The question: which of 12 crystals of space group I-4 has a bulk modulus of 52 GPa, within 6 GPa? The bulk modulus is calculated with PET-OMAD-S+D3(BJ) in UPET, for one candidate at a time.

From earlier calculations we have the formation energy of all candidates. The table lists them.

```
candidate   formation energy (eV/atom)
Zn2SiGeSb4                        0.10
GaAg2BTe4                         0.07
BiPS4                            -0.35
LiAlSi2N4                        -1.40
Mg2SiSnN4                        -0.94
NaAlSi2N4                        -1.17
CaMgPb2P4                        -0.04
InPS4                            -0.48
SiGe5N8                          -0.41
AlCuSi2N4                        -1.11
Si5GeC4                          -0.04
Zn2SiGeAs4                       -0.10
```

Earlier results for crystals of space group I-4 show a pattern. Those with a higher formation energy mostly have a lower bulk modulus. This guides our choice. The first candidate is GaAg2BTe4. Its bulk modulus comes out at 61 GPa. The result is above the target. We move to Zn2SiGeSb4, with a higher formation energy of 0.10 eV/atom. Its result is 57 GPa. The search ends here. This crystal is the one.